### Finding the right minimum direct gap among crystals that contain oxygen

Task: among 11 crystals that contain oxygen, find one with a minimum direct gap of 2.72 eV to within 0.10 eV. Candidates are calculated one after another with mBJ in VASP. Structures come from an earlier relaxation with PBEsol.

Known mean atomic mass values for the candidates:

```
candidate            mean atomic mass (u)
ZrSn3O8 (P2)                        47.95
ScInSi2O7 (C2)                      29.81
Sr2ZrSnO6 (I4/m)                    48.12
AlInCdO4 (R3m)                      45.46
MgZnW2O8 (P2)                       48.78
ZrHgCO (P3m1)                       79.96
Li2O (antifluorite)                  9.96
CsReO4 (I4_1/amd)                   63.85
Sc2GaInO6 (P-3m1)                   37.04
NbBiO4 (Cmmm)                       60.98
La2SiGeO7 (Cm)                      44.59
```

For crystals that contain oxygen, past results show mean atomic mass and minimum direct gap mostly moving in opposite directions: a higher mean atomic mass, a smaller minimum direct gap. That steers the search.

Sr2ZrSnO6 goes first and gives 5.30 eV.

Since the value exceeds the target, the next candidate is CsReO4, whose mean atomic mass is higher at 63.85 u. Its result is 5.00 eV.

Too high, so we chose ZrHgCO, with a higher mean atomic mass of 79.96 u. It gives 2.77 eV.

That settles it: this is the crystal we were looking for.